**Search over share of P replaced by As for a target density in BP (zinc blende)**

The target is a density of 3.62 g/cm³ for BP (zinc blende), within 0.10 g/cm³. To find the share of P replaced by As that gives it, runs with MACE-MPA-0 in MACE were made. Calculations can only be run at 0, 25, 50, 75 and 100 %.

With the first setting, 100 %, the value is 5.13 g/cm³. A value that is too high, from a first run at an extreme setting, leaves settings on one side only. Next in line was 50 %, which gave 4.16 g/cm³. The last two runs, joined by a straight line, point to about 22 %. Taking the nearest setting, 25 %, gives 3.61 g/cm³. This lies within the tolerance, and the search ends here.